# Biaxial strain in the (001) plane and the density of LiInTeSe (I2_12_12_1)

For LiInTeSe (I2_12_12_1), the biaxial strain in the (001) plane is varied until the density reaches 4.50 g/cm³, within 0.01 g/cm³. Each value comes from AM05 in SIESTA. The calculations can be run at -0.75, 0, +0.75 and +1.5 % and at no other settings.

A first run at 0 % yields 4.56 g/cm³.

The value so far is too high. Since stretching a crystal usually lowers its density, the next setting is +1.5 %, which gives 4.50 g/cm³.

The result lies within the tolerance, and the search ends after two runs.